Calculations with PBE in VASP were used to find which of 11 films with (010) faces that contain germanium has a work function of 4.42 eV, within 0.04 eV. We calculated one candidate at a time.

The table below lists the mean nearest-neighbour distance of each candidate, taken from earlier calculations.

| candidate | crystal structure | film | mean nearest-neighbour distance (Å) |
|---|---|---|---|
| TiMoGe2(010) | P-6m2 | 6.1 Å | 2.5431 |
| NiPdSiGe(010) | Pmn2_1 | 17.2 Å | 2.3870 |
| CoNiGe2(010) | Pmc2_1 | 17.9 Å | 2.3356 |
| Ni3PdSiGe(010) | P2_1/m | 7.5 Å | 2.3575 |
| WSiGe(010) | Cmcm | 8.1 Å | 2.5916 |
| Pt2SiGe(010) | Pmc2_1 | 18.3 Å | 2.4300 |
| PdW2Si2Ge(010) | – | 8 Å, Pd at the surface | 2.6206 |
| NiPdGe(010) | Amm2 | 16.6 Å | 2.4075 |
| Ni2Pd2PtSi2Ge(010) | – | 12 Å, Pt at the surface | 2.3719 |
| NiGe(010) | Pnma | 7.0 Å | 2.3472 |
| YTlGe(010) | Cmcm | 20.7 Å | 2.9795 |

For films with (010) faces that contain germanium, earlier results indicate that the work function is mostly smaller where the mean nearest-neighbour distance is larger. The choice of candidates follows this trend. The first candidate was YTlGe(010), with a work function of 3.46 eV. To raise the result, the next candidate needed a smaller mean nearest-neighbour distance. WSiGe(010), with 2.5916 Å, gave 4.32 eV. Drawing a straight line through the last two results gives a mean nearest-neighbour distance of about 2.5465 Å for the target. We chose TiMoGe2(010), at 2.5431 Å, and obtained 3.82 eV. For TiMoGe2(010), the result went in the wrong direction. The mean nearest-neighbour distance alone therefore does not settle the outcome. Since the value was below the target, we chose a crystal with a smaller mean nearest-neighbour distance. The choice was CoNiGe2(010), at 2.3356 Å, which gave 4.40 eV. It is therefore the crystal that was looked for. The search required four runs.